Calculations with WC in Quantum ESPRESSO were used to establish the strain along [110] under uniaxial stress at which CaF2 (fluorite) attained a transverse strain of 0.450 %, with a tolerance of 0.070 %. The grid of settings comprised -2, -1, +1 and +2 % only.

The initial setting was +1 %, giving -0.303 %. The result was too low. It is known that a crystal that is stretched in one direction usually shrinks across it. The search therefore moved to -2 %, and this run gave 0.645 %. A linear estimate from the last two runs placed the target near -1.4 %, so the next run was made at -1 %, the closest available setting. It gave 0.317 %. The settings -2 % and -1 % are neighbours, and the target of 0.450 % lay between their results. Neither result fell within the tolerance, so the search ended without a match. The closest was -1 % at 0.317 %. A linear estimate between the two put the target near -1.4 %.